## The transverse speed of sound of crystals that contain gallium and the search for a match

We look among 12 crystals that contain gallium for a transverse speed of sound of 3.200 km/s, within 0.060 km/s. The transverse speed of sound is computed for a single candidate at a time, using PET-OMat-S in UPET.

For each candidate, the volume per atom comes from earlier calculations. They are listed here.

```
candidate	structure	volume per atom (Å³)
MgGa2Se4	I-42m	26.110
V3Ga3N8	Pm	12.893
Al3Ga2In3As2P6	P1	23.497
Ga2CoTe4	P-42m	30.705
Ga8Sb7P	P3m1	28.769
Sc3GaN4	Pmmm	11.166
AlGa5Sb3P3	R3	25.410
GaCuHg2Se4	I-4	26.355
AlGaIn2AsP3	Pmm2	24.183
GaAlSb2	Pmn2_1	30.144
NaLiGa2Se4	C222_1	26.991
Ga2In3As3P2	R3m	26.079
```

A rule of thumb guides the next pick. In earlier results for crystals that contain gallium, those with a larger volume per atom mostly have a lower transverse speed of sound.

First up is GaAlSb2, with a transverse speed of sound of 2.444 km/s. To bring the value up, we need a smaller volume per atom. AlGa5Sb3P3 has 25.410 Å³ and gives 2.553 km/s. Too low. Al3Ga2In3As2P6 has a smaller volume per atom, namely 23.497 Å³, so it comes next. It gives 3.079 km/s. The result is below the target. We turn to a crystal with a smaller volume per atom: V3Ga3N8, at 12.893 Å³. Its result is 3.217 km/s. That matches the target of 3.200 km/s. The search ends here, after four runs.